Dependence of the mean nearest-neighbour distance of Ta2O5 (Cmmm) on strain along [100] under uniaxial stress

This search addresses the strain along [100] under uniaxial stress at which Ta2O5 (Cmmm) attains a mean nearest-neighbour distance of 1.940 Å (tolerance 0.001 Å), using UPET 0.3.1 at the PET-OMat-S level. The accessible settings were limited to -3, -1.5, 0, +1.5 and +3 %, and no intermediate values were considered.

A value of 1.949 Å results from the initial calculation at 0 %. The current value was too high. Given that stretching a crystal usually moves its atoms apart, a run at −3 % was carried out, and 1.940 Å was found. With this value, the target of 1.940 Å is reached within the tolerance after two runs, and the search was stopped.